## Biaxial strain in the (001) plane required for a target band gap of Mg2SiO4 (spinel)

At which biaxial strain in the (001) plane does the band gap of Mg2SiO4 (spinel) reach 5.143 eV, within 0.010 eV? Calculations with PBE in CP2K 2026.2 answer this. The crystal structures were relaxed beforehand with PBEsol. The choice of setting is restricted to -3, -2, -1 and 0 %.

The search begins at 0 %, giving 4.932 eV.
With the first run at an extreme setting giving too low a value, the search can continue on one side only. It continues with -1 %, which gives 5.039 eV.
A straight line through the last two runs reaches the target at about -2.0 %. The nearest available setting, -2 %, gives 5.137 eV.
This meets the target within the tolerance, and no further runs are needed.